The density of states near the Fermi level is to be calculated with PBEsol+D3(BJ) in Quantum ESPRESSO, one crystal at a time, until one of 9 crystals of two elements is found with a value of 0.325 states/eV per atom, within 0.010 states/eV per atom. Structural relaxation was not part of these runs. It had been done before, with r2SCAN.

As a guide, the mean atomic mass of each candidate, already known, is listed in the following table.

```json
[
  {"candidate": "AuSn (P4/mmm)", "mean atomic mass (u)": 157.8},
  {"candidate": "InAg (P4/mmm)", "mean atomic mass (u)": 111.3},
  {"candidate": "Ba2N (R-3m)", "mean atomic mass (u)": 96.2},
  {"candidate": "Sr2N (R-3m)", "mean atomic mass (u)": 63.1},
  {"candidate": "Ge7C (P-43m)", "mean atomic mass (u)": 65.1},
  {"candidate": "Ca2N (R-3m)", "mean atomic mass (u)": 31.4},
  {"candidate": "Al2Cu (I4/mmm)", "mean atomic mass (u)": 39.2},
  {"candidate": "SrSi2 (I4_1/amd)", "mean atomic mass (u)": 47.9},
  {"candidate": "SiC (NiAs type)", "mean atomic mass (u)": 20.0}
]
```

For crystals of two elements, earlier results suggest that the mean atomic mass and the density of states near the Fermi level mostly rise together. Candidates with a higher mean atomic mass are therefore expected to have a higher density of states near the Fermi level. SrSi2 is calculated first, and its density of states near the Fermi level is 0.305 states/eV per atom. The value is too low. We move to a higher mean atomic mass and take Sr2N (63.1 u), which gives 0.321 states/eV per atom. That is within the tolerance, so this is the crystal the search was meant to find.